This search looks for the biaxial strain in the (001) plane at which the volume per atom of Ti5Nb2NiSi8 (Pm) comes to 14.768 Å³, within 0.020 Å³, using r2SCAN in VASP. The available runs cover -1, 0, +1 and +2 % and no other settings.

A first run at +1 % returns 14.900 Å³. The current result is too high, and stretching a crystal usually gives it more volume. The next run therefore uses 0 % and yields 14.761 Å³. The result matches the target of 14.768 Å³ within the tolerance, and the search stops after two runs. Between the runs, exactly 14.768 Å³ corresponds to about +0.05 % by interpolation.